Search among crystals of space group P6_3mc that contain magnesium for a target density

Among 12 crystals of space group P6_3mc that contain magnesium, we look for one with a density of 2.12 g/cm³ within 0.20 g/cm³. The density is calculated for one candidate at a time with PET-MAD-S 1.6 in UPET 0.3.1.

The mean atomic mass of each candidate is already known and is listed below.

| candidate | mean atomic mass (u) |
|---|---|
| MgHgSe2 | 95.71 |
| NaMgP | 26.09 |
| MgAuAs | 98.73 |
| MgSe | 51.64 |
| K6MgTe4 | 69.94 |
| MgCdSe2 | 73.66 |
| Mg3ZnTe4 | 81.09 |
| MgBeSe2 | 47.81 |
| MgCd4O5 | 55.39 |
| SrCaMg4 | 37.49 |
| MgScPtSi | 73.11 |
| MgZnSe2 | 61.91 |

We rely on a trend found in earlier results for crystals of space group P6_3mc that contain magnesium. A higher mean atomic mass there mostly comes with a higher density. This trend informs which candidate to try.

Starting with MgScPtSi, the result is 6.95 g/cm³. The value lies above the target. The next choice is NaMgP, with a lower mean atomic mass of 26.09 u. It gives 1.74 g/cm³. A linear estimate from the last two results places the target near a mean atomic mass of 29.52 u. The closest remaining candidate is SrCaMg4, at 37.49 u, which gives 2.05 g/cm³. SrCaMg4 meets the target with 2.05 g/cm³ after three runs.